## Search among crystals that contain indium for a given minimum direct gap

A crystal with a minimum direct gap of 0.768 eV (tolerance 0.060 eV) is sought among 10 crystals that contain indium. Each candidate is calculated in turn, using PBE+D3 in VASP 6.6.1. Earlier calculations give the mean nearest-neighbour distance of all candidates. They are collected in the following table.

\begin{tabular}{lr}
\hline
candidate & mean nearest-neighbour distance (Å) \\
\hline
In4TeSe2S (P3m1) & 2.69 \\
InAlSb2 (P-4m2) & 2.73 \\
Al3Ga2InN6 (P31m) & 1.93 \\
AlInP2 (P-4m2) & 2.43 \\
InCuO2 (P6\_3/mmc) & 1.94 \\
Al3Ga2InP6 (P31m) & 2.38 \\
In2SeS (P-6m2) & 2.60 \\
Al3Ga2InAs6 (P31m) & 2.48 \\
InSe (P6\_3/mmc) & 2.67 \\
InSe (R3m) & 2.67 \\
\hline
\end{tabular}

The selection was guided by earlier results for crystals that contain indium, according to which those with a larger mean nearest-neighbour distance mostly have a smaller minimum direct gap.

Al3Ga2InN6 is calculated first: 2.100 eV. To bring the value down, Al3Ga2InAs6 is calculated (mean nearest-neighbour distance 2.48 Å, larger): 0.741 eV. This crystal is the one sought, and the search ends here.